The question addressed is which biaxial strain in its plane brings the minimum direct gap of SnSe (single layer) to 0.668 eV, within 0.008 eV. Answers are obtained from PBEsol calculations carried out in GPAW. Calculations are available only at the following settings: -2, -1, 0, +1 and +2 %.

A first calculation is made at 0 % and returns 0.709 eV. The value is too high. Since one run alone does not indicate the direction, a further calculation is performed at -2 %. It yields 0.646 eV. According to a linear estimate based on the last two runs, the target should be met at about -1.3 %. At -1 %, the nearest setting that can be used, the result is 0.667 eV. The result lies within the tolerance, so the search is concluded.

The table that follows lists each of the runs described above, ordered as they were performed.

| strain (%) | minimum direct gap (eV) |
|---|---|
| 0 | 0.709 |
| -2 | 0.646 |
| -1 | 0.667 |